## Controlling the in-plane stress of Si4Sn (R3m) with the biaxial strain in the (0001) plane

Runs with GFN1-xTB in tblite 0.8.0 were used to locate the biaxial strain in the (0001) plane at which the in-plane stress of Si4Sn (R3m) equals 3.26 GPa to within 0.30 GPa. Calculations can only be done at -2.4, -1.2, +1.2 and +2.4 %.

At -2.4 %, the first calculation gives -3.48 GPa. So far the value is too low. The next setting follows from the fact that more stretching needs more tensile stress, which points to -1.2 %. Its result is -1.75 GPa. Drawing a straight line through the last two results gives roughly +2.3 %. The next run is at +2.4 %, the nearest available setting, and gives 3.16 GPa. That is within the tolerance, so the search stops here.